# Looking through crystals of space group C2 for the right band gap

To find which of 13 crystals of space group C2 reaches a band gap of 2.18 eV (within 0.20 eV), I calculated candidates one after the other using r2SCAN in GPAW.

Earlier calculations already give the formation energy of every candidate, listed below.

```
candidate      formation energy (eV/atom)
AlIn3As2P2                          -0.46
Zn4SiGe3As8                         -0.20
Cs2AlGaS4                           -1.42
Nb4AsP3                             -1.03
Si3Ge5Sn2                            0.04
In5As3P2                            -0.39
AlGaCu2Se2S2                        -0.75
Ti2GeO6                             -2.68
TiSeS                               -1.16
In2Au2SeS3                          -0.45
Hf3Si3N8                            -1.34
ZrTi2NbSi6Ge2                       -0.48
Si2GeSnO8                           -2.24
```

For crystals of space group C2, previous results suggest that the formation energy and the band gap mostly move in opposite directions. Candidates with a higher formation energy should therefore have a smaller band gap, and I chose on that basis.

1. I started with Si2GeSnO8, which gave 4.17 eV.
2. To bring the value down, I chose TiSeS, with a higher formation energy of -1.16 eV/atom, and it gave 1.40 eV.
3. The last two results, joined by a straight line, point to a formation energy of about -1.46 eV/atom. Among those left, Cs2AlGaS4 is closest with -1.42 eV/atom. Its result was 3.80 eV.
4. Going by a straight line through the last two results, a formation energy of about -1.24 eV/atom should hit the target. That made Hf3Si3N8, with -1.34 eV/atom, the next choice, and it gave 2.23 eV.

This one fits, and the search ended after four runs.